Searching among crystals of space group R-3m for a given minimum direct gap

Among 10 crystals of space group R-3m, which reaches a minimum direct gap of 1.13 eV to within 0.06 eV? SIESTA calculations with revPBE, one candidate at a time, will tell.

Earlier calculations give the following mean nearest-neighbour distances for the candidates.

\begin{tabular}{lr}
\hline
candidate & mean nearest-neighbour distance (Å) \\
\hline
ScInN2 & 2.3027 \\
Sc3InN4 & 2.2816 \\
K4HgAs2 & 3.0453 \\
AgBiS2 & 2.8548 \\
GaAlN2 & 2.0857 \\
CsAgF2 & 2.7069 \\
CsCuF2 & 2.5536 \\
ScGaN2 & 2.2067 \\
K4ZnP2 & 2.8792 \\
ZrGeN2 & 2.3161 \\
\hline
\end{tabular}

In earlier results for crystals of space group R-3m, mean nearest-neighbour distances and minimum direct gaps mostly move in opposite directions: a larger mean nearest-neighbour distance, a smaller minimum direct gap. The selection follows this trend.

1. Starting with AgBiS2, the minimum direct gap comes out at 1.29 eV.
2. The value exceeds the target, so the next candidate has a larger mean nearest-neighbour distance. K4ZnP2, at 2.8792 Å, gives 1.14 eV.

This crystal is the one sought, and the search ends here.